Searching crystals of space group I4_1md for the desired elastic constant C12

The aim here is to find which of 11 crystals of space group I4_1md has an elastic constant C12 of 164.96 GPa within 9.00 GPa, calculating the elastic constant C12 with SevenNet-0 in SevenNet for one candidate at a time.

The table below lists the formation energy of each candidate, as known from earlier calculations.

```
candidate  formation energy (eV/atom)
MoAs                           -0.158
Al2TeS2                        -0.922
YTaO4                          -3.209
NbAs                           -0.610
TiMoB2                         -0.885
CrMoB2                         -0.575
TaAs                           -0.476
LaAuSi                         -0.847
FeMoB2                         -0.480
NbP                            -0.962
WAs                             0.061
```

Among crystals of space group I4_1md, a higher formation energy has mostly gone along with a higher elastic constant C12 in earlier results, which served as a guide in this search.

For CrMoB2, the first candidate, the calculated elastic constant C12 is 223.41 GPa. Being too high, the result leads to LaAuSi, a candidate with a lower formation energy of -0.847 eV/atom. Its calculation gives 69.54 GPa. A linear estimate based on the last two results suggests a formation energy of about -0.678 eV/atom. The nearest remaining candidate is NbAs, at -0.610 eV/atom, with a result of 160.87 GPa. The value is close enough to 164.96 GPa to identify this crystal as the one sought, after three runs.